# Selecting crystals that contain tin by their minimum direct gap: a worked example

This search goes through 10 crystals that contain tin to find one with a minimum direct gap of 3.21 eV, within 0.08 eV. Candidates are calculated one by one with HSE06@PBE, using GPAW. The structures used here are not relaxed with the same method. They were relaxed earlier with PBEsol.

The following table shows each candidate with its known mean atomic mass.

```
candidate           mean atomic mass (u)
K4SnO4 (P-43m)                      37.7
NaLaSn2O6 (I-42m)                   49.5
ZrSn2Pb3O9 (Pmm2)                   72.9
SiGe2SnO8 (P1)                      35.0
HfSn5N8 (F-43m)                     63.1
Si3Ge2SnN8 (C2)                     32.9
Si3SnO8 (C2)                        27.6
BaCaSn2O6 (P4/mmm)                  51.1
Mg4ZrSi2SnN8 (P1)                   29.7
BaSr2Sn3O9 (P-3m1)                  54.2
```

For crystals that contain tin, earlier results give a useful rule: when the mean atomic mass is higher, the minimum direct gap is mostly smaller. The choice below follows this rule.

1. The first calculation is for BaCaSn2O6 and gives 3.78 eV.
2. This is too high, so the next candidate should have a higher mean atomic mass. We take HfSn5N8, whose mean atomic mass is 63.1 u. It gives 1.88 eV.
3. Linear estimate from the last two results: mean atomic mass about 54.7 u. The nearest remaining candidate, BaSr2Sn3O9 at 54.2 u, gives 3.22 eV.

No further crystals need to be checked, because this result is within the tolerance. This crystal is the one that was looked for.